Crystals of four elements: screening for a given formation energy

Which of these 11 crystals of four elements has a formation energy of −1.264 eV/atom, within 0.100 eV/atom? I calculated the formation energy with PBE in SIESTA, one candidate at a time. This table gives the mean atomic mass of each candidate, known before the search.

```
candidate   structure  mean atomic mass (u)
Sr2HfSnO6        P4/m                  56.8
Mg4HfSiO8       F-43m                  30.8
Y4MnFe3Si4      P-4m2                  57.5
Cu2ZnSnS4      Pmn2_1                  54.9
ZnCd3Se3S          Pm                  83.9
NbIr2WO8         Pmmm                  65.8
Sr2ZrHfO6        I4/m                  54.1
MgVSO2         P4/mmm                  27.9
LaSc2AlO6          R3                  35.2
FeCoNi3Pt3       Pmm2                 109.5
Na4TaSbAs4       I222                  69.4
```

Earlier results for crystals of four elements show that those with a higher mean atomic mass mostly have a higher formation energy. I used this to guide the choice.

The first candidate is Sr2HfSnO6, and its formation energy comes out as −2.843 eV/atom.

Below the target, so I went to a higher mean atomic mass. Na4TaSbAs4 (69.4 u) gives −0.353 eV/atom.

By a straight line through the two latest results, the target lies near a mean atomic mass of 64.8 u. So next is NbIr2WO8, at 65.8 u: −1.578 eV/atom.

After three runs, the search ends without a match. Going by the results so far and the rule I used to pick candidates, the crystal I am after should have a mean atomic mass between 65.8 u and 69.4 u, but none of the untried candidates falls in that range. The closest I got was NbIr2WO8, at −1.578 eV/atom.